**Tuning the volume per atom of Bi2Te3 (C2/m) by share of Bi replaced by Sb**

For Bi2Te3 (C2/m), I need the share of Bi replaced by Sb that brings the volume per atom to 32.84 Å³, within 0.10 Å³. The runs use PBE+D3(BJ) in GPAW 26.7.0. Only 0, 25, 50, 75 and 100 % can be computed, so I stay with those.

First run, at 75 %: 32.34 Å³. The result is too low. With only one point I do not know which way to move, so I run 100 %: 31.82 Å³. The last two points, joined by a straight line, put the target near 51 %. Closest available: 50 %. It gives 32.87 Å³. This result is within the tolerance, so no further runs are needed.